## Tuning the mean nearest-neighbour distance of HfO2 (P4_2/nmc) by biaxial strain in the (001) plane

The question here concerns HfO2 (P4_2/nmc): for what biaxial strain in the (001) plane is its mean nearest-neighbour distance equal to 2.1005 Å, within 0.0020 Å? I address it with PET-MAD-S 1.6, as implemented in UPET 0.3.1. The available data are limited to the settings 0, +1.5, +3 and +4.5 %.

At +3 %, the starting point, the result is 2.0868 Å. It is known that stretching a crystal usually moves its atoms apart. With the current value too low, this points me towards +4.5 %, where the result is 2.1001 Å. With this result inside the tolerance, no further runs are needed. The search took two runs.